**Search over share of Te replaced by Se for a target maximum zone-centre vibration frequency in Li2AlGaTe4 (Pc)**

Using PET-OMat-S in UPET, the share of Te replaced by Se is varied until the maximum zone-centre vibration frequency of Li2AlGaTe4 (Pc) lies within 0.6 cm⁻¹ of 367.6 cm⁻¹. Runs are possible at 37.5, 50, 75 and 100 % only, so the answer has to be one of these settings.

The first run, at 75 %, gives 365.9 cm⁻¹.

Since the value is below the target and a single run gives no direction, a second run follows at 50 %, giving 346.2 cm⁻¹.

Reversing direction, the next run is made at 100 % and gives 369.0 cm⁻¹.

Since the target of 367.6 cm⁻¹ falls between the results for 75 % and 100 %, and no setting lies between these two, no run can meet the tolerance. Setting 100 % gives the closest value, 369.0 cm⁻¹. Interpolating linearly, the target would be reached at about 89 %.

For reference, each run described above appears in the following table, in order of execution.

| share replaced (%) | max. vibration at Γ (cm⁻¹) |
|---|---|
| 75 | 365.9 |
| 50 | 346.2 |
| 100 | 369.0 |